Matching a wanted band gap across crystals that contain titanium

The task is to find, among 11 crystals that contain titanium, a crystal whose band gap is 5.1 eV within 0.2 eV. Each candidate is calculated in turn with HSE06, using VASP.

Earlier calculations give the formation energy of each candidate:

| candidate | structure | formation energy (eV/atom) |
|---|---|---|
| MgTiO3 | R3c | -3.1218 |
| TiGeO4 | I-4 | -2.4754 |
| Ba2TiPbO6 | Fm-3m | -2.5052 |
| BaTiSe3 | P4mm | -1.6003 |
| Ba3ZrTi2O9 | P-3m1 | -3.3405 |
| Hf3TiSe8 | P1 | -1.2530 |
| HfTiSe4 | Pc | -1.1740 |
| Ti2SnPbO6 | I4mm | -2.4044 |
| Ba2TiSnO6 | Fm-3m | -2.7951 |
| Zr2HfTiS2O6 | C2 | -2.8093 |
| TiGeO4 | I-4m2 | -2.4549 |

Among crystals that contain titanium, a higher formation energy mostly goes with a smaller band gap, as earlier results show. The search uses this to pick candidates.

Starting with HfTiSe4, the band gap comes out as 0.9 eV. Below the target: the next choice is Ba2TiSnO6, with a lower formation energy of -2.7951 eV/atom, giving 4.6 eV. The linear estimate from the last two results places the target near a formation energy of -3.0142 eV/atom. The closest candidate left is MgTiO3 (-3.1218 eV/atom), which yields 5.2 eV. This crystal is the one sought, and the search ends.